Picking a crystal by its maximum zone-centre phonon frequency without LO shift from crystals that contain boron

Which of 9 crystals that contain boron has a maximum zone-centre phonon frequency without LO shift of 1221 cm⁻¹, within 20 cm⁻¹? We calculate the maximum zone-centre phonon frequency without LO shift for one candidate at a time, with PBE in Quantum ESPRESSO. The table below lists the volume per atom of every candidate, taken from earlier calculations.

\begin{tabular}{lrr}
\hline
candidate & structure & volume per atom (Å³) \\
\hline
B2PN & R3m & 8.867 \\
ScBO3 & R-3c & 10.257 \\
B3PN2 & I-4m2 & 7.726 \\
B2TeS2 & I4\_1md & 17.098 \\
InBSbP & Pmm2 & 22.032 \\
ScBN2 & R3m & 10.090 \\
B2SbAs & P-4m2 & 16.119 \\
YScBN3 & P3m1 & 10.517 \\
BC2N & P222\_1 & 5.917 \\
\hline
\end{tabular}

For crystals that contain boron, earlier results suggest that the maximum zone-centre phonon frequency without LO shift is mostly lower when the volume per atom is larger. We let this guide the search.

First comes B2PN: 970 cm⁻¹. The result is below the target, so we move to a smaller volume per atom. The crystal BC2N, at 5.917 Å³, gives 1227 cm⁻¹. That is close enough to the target of 1221 cm⁻¹, so this crystal is the answer.